To find a crystal with a formation energy of -2.3371 eV/atom (within 0.0300 eV/atom) among 12 crystals that contain mercury, I ran PBEsol calculations in GPAW 26.7.0, one candidate after another.

Here are the candidates with their mean atomic mass, which we already know:

```
candidate   structure  mean atomic mass (u)
Hg2SnS3          Immm                   103
Cs2MnHgF6       Fm-3m                    64
MnHg3          P4/mmm                   164
LuMnHg2        P4/mmm                   158
BeHg2SeS2        P3m1                    92
MgHg2          I4/mmm                   142
HgRu4Pb         P-6m2                   135
Hg4TeSe2S          Cm                   140
AlInHgTe4         I-4                   122
MgHg2Se3           C2                   110
SrHg2As2         R-3m                   128
ZnCdHg4Te6         C2                   145
```

For crystals that contain mercury, previous results suggest that where the mean atomic mass is higher, the formation energy is mostly higher too. I let that guide the search.

1. MgHg2 was calculated first and gave a formation energy of -0.2181 eV/atom.
2. With the result too high, I turned to Cs2MnHgF6, which has a lower mean atomic mass (64 u), and obtained -2.3505 eV/atom.

This crystal fits the target, so no further candidates needed checking.